## Choosing the biaxial strain in the (0001) plane that gives InSe (P-6m2) a wanted band gap

This search concerns InSe (P-6m2) and its band gap. The target is 0.20 eV, with a tolerance of 0.06 eV. The setting to vary is the biaxial strain in the (0001) plane, and the runs use PBE+D3(BJ) in GPAW 26.7.0. The available settings are limited to -3, -1.5, 0 and +3 %.

We begin with a run at 0 %. This gives 0.32 eV. This is too high. With one run, the right direction is unknown. The second run uses -1.5 %. Its result is 0.59 eV.

The last step went the wrong way. The next run is at +3 %, on the other side. It gives 0.00 eV. Settings 0 % and +3 % sit next to each other in the range. Their results bracket the target of 0.20 eV. Yet both are outside the tolerance. We report 0 % as the closest, with 0.32 eV. A linear estimate between them gives about +1.1 %.